We search 14 crystals that contain oxygen for a band gap of 1.3 eV, within 0.3 eV. Each candidate is calculated in turn with PBE0 in the unnamed plane-wave code.

For each candidate, the volume per atom is known from earlier work. The table collects these results.

```
candidate,structure,volume per atom (Å³)
SiO2,P4_12_12,14.29
SiO2,P6_422,13.65
SiO2,I-42d,14.96
BaZrO3,cubic perovskite,14.73
HfO2,P4_2/nmc,11.09
CaO,rock salt,13.78
SiO2,P4_2/nmc,10.89
Mg2SO,P3m1,16.87
SnO,rock salt,16.33
ZrO2,Pca2_1,11.28
Mg3SnO,Pm-3m,16.41
Gd2O3,P-3m1,14.19
SiO2,P3_121,12.62
SiO2,P3_221,12.63
```

For crystals that contain oxygen, a larger volume per atom mostly goes with a smaller band gap. The search uses this trend to pick candidates.

For SiO2 (P6_422), the first candidate, the band gap is 8.3 eV.

Since the result is too high, Mg3SnO comes next. Its volume per atom of 16.41 Å³ is larger. The calculation gives 1.1 eV.

This is the crystal that was looked for. The search took two runs.